Task: set the thickness of a film with (100) faces so that the density of states near the Fermi level of NbSiAs (P4/nmm) is 0.81 states/eV per atom, within 0.02 states/eV per atom. Method: PBE. Program: CP2K. These calculations start from structures relaxed with another method, PBEsol. Only the settings 5.2, 6.9, 8.7 and 10.4 Å can be computed.

First run at 8.7 Å. Result: 0.48 states/eV per atom. The value is too low. One run does not show the direction. A second run at 5.2 Å gives 0.80 states/eV per atom. The target 0.81 states/eV per atom is met within the tolerance. The search ends here.